The question addressed here is at which strain along [0001] under uniaxial stress the volume per atom of Hg (P6/mmm) equals 28.41 Å³ to within 0.03 Å³. Calculations with PBE+D3 in CP2K are used to answer it. The available runs are restricted to the settings -1.6, -0.8, 0, +0.8 and +1.6 %.

A first calculation at -1.6 % gives 28.09 Å³. It is known that stretching a crystal usually gives it more volume. With the present value too low, the appropriate next setting is -0.8 %, and it gives 28.26 Å³.

A straight line through the last two runs reaches the target at about -0.09 %. The nearest available setting is 0 %, which gives 28.42 Å³. This lies within the tolerance, and the search is complete after three runs.